Using VASP with PBE+U, 11 crystals of space group P2_13 are screened one at a time for a band gap on the k-point mesh of 1.3 eV, within 0.1 eV. Zero stands for any gap under 0.1 eV. For guidance, the table gives the already known mean atomic mass of every candidate.

| candidate | mean atomic mass (u) |
|---|---|
| Na3CrO3 | 24.14 |
| EuPdSi | 95.49 |
| Cs2KCrO3 | 57.84 |
| NaCrSiO4 | 23.87 |
| EuRhP | 95.28 |
| EuZnAs | 97.42 |
| NaFeGeO4 | 30.78 |
| Cs2RbFeO3 | 65.02 |
| RbK2VO3 | 37.51 |
| EuRhGe | 109.17 |
| TlFeSiO4 | 50.33 |

Among crystals of space group P2_13, a higher mean atomic mass has mostly gone with a smaller band gap on the k-point mesh in earlier results, and the search uses this as a guide.

1. The first candidate is NaFeGeO4, and its band gap on the k-point mesh comes out as 3.4 eV.
2. That is too high, so a crystal with a higher mean atomic mass is next: EuRhP, with a mean atomic mass of 95.28 u. It gives 0.0 eV.
3. The next choice follows a straight line through the last two results, which reaches the target at a mean atomic mass near 70.62 u. Nearest remaining is Cs2RbFeO3 (65.02 u), with 1.4 eV.

The crystal meets the requirement, so no further candidates are checked. Total: three runs.